Runs with PBEsol+D3(BJ) in SIESTA determine the biaxial strain in the (0001) plane at which MgS (P3m1) has a band gap of 3.455 eV, within 0.010 eV. Runs are possible at -1, 0, +1 and +2 % only.

The first run, at 0 %, gives 3.425 eV.

This is below the target. One run does not show which way to move, so a second run follows at +1 %. It gives 3.282 eV.

The value moved away from the target. A run on the other side, at -1 %, gives 3.450 eV.

With this result inside the tolerance, the search concludes after three runs.

For reference, the table lists each run in the order in which it was performed.

| strain (%) | band gap (eV) |
|---|---|
| 0 | 3.425 |
| 1 | 3.282 |
| -1 | 3.450 |